# Finding the share of Ta replaced by Nb that gives Ta5VN6 (P-6) a chosen formation energy

We want to find the share of Ta replaced by Nb at which Ta5VN6 (P-6) has a formation energy of -1.3001 eV/atom, give or take 0.0020 eV/atom. To do so, we run calculations with BLYP in SIESTA. It helps to keep in mind that the calculations cover just 0, 20, 60, 80 and 100 %, and nothing beyond these settings.

We begin at 80 %, which gives -1.2750 eV/atom. The value is above the target, but from one run we cannot yet tell which way the setting should change. A second run at 60 % gives -1.2797 eV/atom. That was a move in the right direction, though it fell short. Going further, to 20 %, gives -1.3005 eV/atom. The target of -1.3001 eV/atom has now been reached closely enough, and the search finishes after three runs. Interpolated between the runs, the point of exactly -1.3001 eV/atom lies near 20.8 %.